Finding the share of Ge replaced by Si that gives Ge (diamond) a target mean nearest-neighbour distance

Runs with CHGNet 0.3.0 in the chgnet package are to find the share of Ge replaced by Si at which the mean nearest-neighbour distance of Ge (diamond) is 2.429 Å, within 0.006 Å. Only 0, 12.5, 50, 75 and 100 % are available as settings.

The first setting, 12.5 %, gives 2.461 Å.

Too high. A second run at 50 % shows which way to go. It gives 2.431 Å. This is within tolerance, and the search ends after two runs.